The aim is to find the share of Sn replaced by Pb that brings the formation energy of Si8GeSn3 (Cm) to 0.248 eV/atom within 0.010 eV/atom. We calculate this with MACE-MPA-0 in MACE. We compute this quantity only at 0, 33.3, 66.7 and 100 %.

At 100 %, the calculation yields 0.277 eV/atom.

Because the first run sits at an extreme setting and its value exceeds the target, every remaining candidate lies on one side. The next run uses 66.7 % and yields 0.223 eV/atom.

The neighbouring settings 66.7 % and 100 % bracket the target of 0.248 eV/atom, yet both results lie outside the tolerance. Setting 66.7 % comes closest at 0.223 eV/atom. Linear interpolation between the two places the target near 82 %.